What we set out to find was the biaxial strain in the (0001) plane that brought the minimum direct gap of Pb5Te2Se3 (R-3m) to 0.523 eV within 0.003 eV, using rev-vdW-DF2 calculations in CP2K 2026.2. Only the settings -2.4, -1.6, -0.8 and 0 % are admissible for the calculations.

At 0 %, the starting point, the calculation gave 0.529 eV. That first run, at the outermost setting, gave a value that was too high. Nothing lay past it, so we went the other way to -0.8 %, and the result was 0.522 eV. This result was close enough to the target of 0.523 eV, and the search ended after two runs. For exactly 0.523 eV, interpolating between the runs gave a setting of about -0.686 %.